**Mo (bcc): adjusting the strain along [001] under uniaxial stress to obtain a set volume per atom**

The question was at which strain along [001] under uniaxial stress Mo (bcc) would have a volume per atom of 15.89 Å³, to within 0.02 Å³. Calculations with r2SCAN in VASP 6.6.1 were used to answer it. Because runs were possible at -2.4, -1.2, 0, +1.2 and +2.4 % only, the search was restricted to this set of settings.

The search began at 0 %, with a result of 15.68 Å³.

At this point the value was too low. From physics, stretching a crystal usually gives it more volume. Following this, +1.2 % was run next and gave 15.78 Å³.

A linear estimate based on the last two runs gave about +2.5 %. The run at the nearest available setting, +2.4 %, gave 15.88 Å³.

This result was close enough to the target of 15.89 Å³, and the search was stopped after three runs.